The search for a specified Debye temperature among crystals of four elements

We look among 13 crystals of four elements for one with a Debye temperature of 162.8 K, within 20.0 K. The candidates are calculated one after the other with SOGGA, using VASP. The following table shows the mean nearest-neighbour distance of the candidates, as found in earlier calculations.

```
candidate,structure,mean nearest-neighbour distance (Å)
YSc2InN4,P4/mmm,2.3093
NaGa2AgSe4,I-4,2.4779
Ti2Co3PtIr2,C2/m,2.5992
MgZn2SeS2,I-4m2,2.3664
Zn2BeSeS2,I-4m2,2.2445
In4SeC2S,I-4,2.2855
Mg2GaAgSe4,I-42m,2.4711
InAgTeSe,I2_12_12_1,2.6427
CuAgSi4P6,Cm,2.2387
Hf2SiGeO8,I-4m2,1.7569
Zr2SiGeO8,I-4m2,1.7618
Mg2AlCuSe4,I-42m,2.4424
Al4SeC2S,I-4,2.0744
```

Among crystals of four elements, a larger mean nearest-neighbour distance has mostly gone together with a lower Debye temperature in earlier results, and this is used to choose among the candidates.

We start with Ti2Co3PtIr2. Its Debye temperature is 484.5 K.

That is too high, so the next candidate is a crystal with a larger mean nearest-neighbour distance: InAgTeSe, whose mean nearest-neighbour distance is 2.6427 Å. It gives 164.0 K.

That matches the target, 162.8 K, and the search ends here.